**The density of Li2MgPb (P6_3/mmc) and the biaxial strain in the (10-10) plane needed to reach a given value**

The question for Li2MgPb (P6_3/mmc) is this: at which biaxial strain in the (10-10) plane does its density come to 4.680 g/cm³, within 0.010 g/cm³? Calculations with SevenNet-0 in SevenNet will tell us. The only settings at which we can run the calculation are -2.4, -1.2, 0, +1.2 and +2.4 %.

Our first run is made at 0 % and returns 4.530 g/cm³. To correct a value that is too low, we use the fact that stretching a crystal usually lowers its density. It points to -2.4 % as the next setting, for which we find 4.673 g/cm³. This meets the target of 4.680 g/cm³ within the tolerance, which brings the search to an end.